### Finding the pressure that gives NbAlO4 (P-4m2) a target band gap

Target: a band gap of 4.958 eV for NbAlO4 (P-4m2), within 0.010 eV. Setting varied: pressure. Each run is calculated with PBE0@PBE in GPAW. The crystal structures were relaxed beforehand with a different method, PBE. The set of permitted settings is limited to 0, 5, 10 and 20 GPa.

A first calculation at 0 GPa gives 4.904 eV. With the first run at an end of the range and its value too low, only one direction is left to explore. The workflow continues with 10 GPa: 5.019 eV. Drawing a straight line through the last two results puts the target near 4.7 GPa. The next run uses 5 GPa and gives 4.965 eV. With this result inside the tolerance, the workflow finishes after three runs.